# Which crystal to pick among crystals that contain silicon for a target effective hole mass

The goal here is to find, among 12 crystals that contain silicon, one with an effective hole mass of 0.20 mₑ, within 0.03 mₑ. Candidates were calculated one after another with HSE06 in VASP.

Earlier calculations give the following values of band gap for the candidates.

| candidate | band gap (eV) |
|---|---|
| Be2SiSnSb2As2 (P1) | 0.74 |
| LiCdAgSiSe4 (I-4) | 2.11 |
| SiC (P6_3mc) | 3.17 |
| Ca2SiSnP4 (I-4) | 2.14 |
| ZnSiSbAs (C2) | 1.06 |
| ZnSiN2 (R-3m) | 3.76 |
| ZnSiBiSb (I2_12_12_1) | 0.41 |
| InSiCN (P3m1) | 2.72 |
| MgSiP2 (I-42d) | 2.00 |
| Al2InSi3C3N3 (P31m) | 4.10 |
| Hf2SiSnO8 (Immm) | 3.82 |
| CdCu2SiTe4 (Ama2) | 1.24 |

Among crystals that contain silicon, a larger band gap has mostly gone with a larger effective hole mass in earlier results, and the search uses this.

The first candidate is CdCu2SiTe4, whose effective hole mass comes out at 0.26 mₑ. That is too high, so a crystal with a smaller band gap comes next: ZnSiSbAs, with a band gap of 1.06 eV. It gives 0.26 mₑ. Too high, so we looked for a smaller band gap. The choice is Be2SiSnSb2As2, whose band gap is 0.74 eV, and the result is 0.18 mₑ. This crystal is the one we were looking for, so the search stops here.